With CHGNet 0.3.0 in the chgnet package, 11 crystals that contain fluorine are calculated one at a time until a density within 0.1 g/cm³ of 5.5 g/cm³ is found. The candidates with their known mean atomic mass are as follows.

```
candidate     structure  mean atomic mass (u)
Cs2LiInF6         Fm-3m                  50.2
In2FeF4          I4/mmm                  51.6
K2FeAgF6          Fm-3m                  35.6
Fe2OF3             Amm2                  30.8
Ba2Fe2Se2OF2     I4/mmm                  66.5
Cs2GaAgF6         Fm-3m                  55.7
CoSnPF           P4/mmm                  56.9
CuMoF6              R-3                  34.2
Li2ZrF6           P-31m                  24.3
NdOF               R-3m                  59.7
Li2MnF6        P4_2/mnm                  20.3
```

For crystals that contain fluorine, previous results show that the density is mostly higher where the mean atomic mass is higher. The next candidate is chosen with this in mind.

1. Li2ZrF6 is calculated first, giving a density of 3.5 g/cm³.
2. The result falls short of the target. The next candidate therefore has a higher mean atomic mass: Cs2GaAgF6 (55.7 u), which gives 5.1 g/cm³.
3. Joining the two latest results by a straight line places the target near a mean atomic mass of 63.6 u. Ba2Fe2Se2OF2, with 66.5 u, is the nearest remaining candidate and yields 5.5 g/cm³.

The result matches the target of 5.5 g/cm³, so this crystal is the one looked for, found after three runs.